Search among crystals with the rutile structure for a target density of states near the Fermi level

The aim is to find, among 10 crystals with the rutile structure, one with a density of states near the Fermi level of 0.62 states/eV per atom within 0.01 states/eV per atom. Candidates are calculated one at a time with LDA in Quantum ESPRESSO 7.5. The crystal structures had been relaxed beforehand with a different method, r2SCAN.

The table below gives the known mean atomic mass of every candidate.

| candidate | mean atomic mass (u) |
|---|---|
| MoO2 | 43 |
| PtO2 | 76 |
| IrO2 | 75 |
| CoGe2 | 68 |
| OsO2 | 74 |
| RhO2 | 45 |
| VO2 | 28 |
| OsSe2 | 116 |
| Ti2N | 37 |
| WO2 | 72 |

Within crystals with the rutile structure, earlier data show that crystals with a higher mean atomic mass mostly have a lower density of states near the Fermi level. This is used to direct the search.

The calculation for OsO2, the first candidate, gives a density of states near the Fermi level of 0.53 states/eV per atom. The result falls short of the target, so the search turns to a lower mean atomic mass. With CoGe2, whose mean atomic mass is 68 u, the value is 0.48 states/eV per atom. With CoGe2, the value moved the wrong way, despite the guide. The mean atomic mass does not account for everything, and further candidates are calculated. As the value is below the target, RhO2 is tried next, having a lower mean atomic mass (45 u). It yields 0.62 states/eV per atom. With the target at 0.62 states/eV per atom, this result is close enough, and the search concludes with this crystal.